Goal: the share of Cd replaced by Zn that brings the volume per atom of CdO (zinc blende) to 14.39 Å³, within 0.20 Å³. Each run is a calculation with PBE in Quantum ESPRESSO. Runs are possible only at the following settings: 0, 25, 50, 75 and 100 %.

Starting at 0 %, the calculation gives 17.05 Å³. The starting point was the extreme setting, and the value it produced was too high. Because no setting lies further out, the remaining candidates are all on one side. Running 50 % gives 14.49 Å³. This lies within the tolerance of the target, so the search ends here.